## Search over biaxial strain in the (0001) plane for a target mean nearest-neighbour distance in WN (wurtzite)

We asked at which biaxial strain in the (0001) plane the mean nearest-neighbour distance of WN (wurtzite) reaches 1.976 Å, to within 0.001 Å, and answered this with PBEsol calculations in Quantum ESPRESSO. The setting can take only the values 0, +1.5, +3 and +4.5 %, and no other values were available for the calculations.

We started at 0 %, which gives 1.990 Å. Because the first run was made at an extreme setting and its value came out too high, the search can move in one direction only. With +3 %, the result is 1.976 Å. With this, the target of 1.976 Å is met within the tolerance, and the search is finished after two runs.